### Target minimum direct gap among crystals that contain sulfur

Among 10 crystals that contain sulfur, we search for one with a minimum direct gap of 1.05 eV, within 0.10 eV. Candidates are calculated one at a time with PBE+D3(BJ) in CP2K.

Earlier calculations give the formation energy of each candidate, listed below.

```
candidate  structure  formation energy (eV/atom)
CsLuS2O8        C2/m                       −2.08
Li3SI             R3                       −1.43
ZnSO4          F-43m                       −1.22
Zn3SeS2        I-4m2                       −0.82
Mg2SnS3         Immm                       −1.14
AgAuS           Fddd                       −0.03
CsGaS2          C2/c                       −1.19
MgAg2GeS4        I-4                       −0.60
ZnCd2SeS2       P3m1                       −0.68
NaBiS2      I4_1/amd                       −0.88
```

In crystals that contain sulfur, earlier results link a higher formation energy mostly to a smaller minimum direct gap. This trend guides which candidate comes next. The minimum direct gap of CsLuS2O8, the first candidate, comes out as 5.59 eV. To lower the result, MgAg2GeS4 is chosen for its higher formation energy of −0.60 eV/atom. It gives 1.16 eV. Since the value exceeds the target, AgAuS follows, with a higher formation energy (−0.03 eV/atom) and a result of 1.08 eV. The result is within tolerance, and the search ends with this crystal after three runs.